We sought to identify which of 12 crystals of three elements has an effective electron mass of 0.41 mₑ, to within 0.02 mₑ, by calculating the effective electron mass of one candidate at a time with BLYP in SIESTA. Structural relaxation had been performed separately, using PBE, before the properties were calculated.

Values of band gap for each candidate, taken from earlier calculations, are listed below.

| candidate | band gap (eV) |
|---|---|
| HfPb3F10 (Pmmm) | 3.269 |
| Sn2Sb2O7 (Fd-3m) | 2.227 |
| Rb3As5O9 (P31m) | 3.111 |
| Al4P3N (R3m) | 0.534 |
| K3As5O9 (P31m) | 3.072 |
| TaSbO5 (Pm) | 0.766 |
| CaZnO2 (Cm) | 2.042 |
| ScInN2 (P3m1) | 1.254 |
| Zn4CdO5 (R3m) | 0.317 |
| HfSn3F10 (Pmmm) | 2.366 |
| Zr3Sn3N8 (R3) | 1.073 |
| AlBO3 (R-3c) | 6.031 |

The selection relied on a trend seen in earlier results for crystals of three elements, in which a larger band gap usually accompanies a larger effective electron mass.

For the first candidate, CaZnO2, the calculation gave 0.33 mₑ. With the result below the target, the search moved to HfSn3F10, whose band gap is larger at 2.366 eV, and obtained 0.45 mₑ. With the result above the target, the search moved to Sn2Sb2O7, whose band gap is smaller at 2.227 eV, and obtained 0.42 mₑ. This crystal thus satisfies the target of 0.41 mₑ and concludes the search.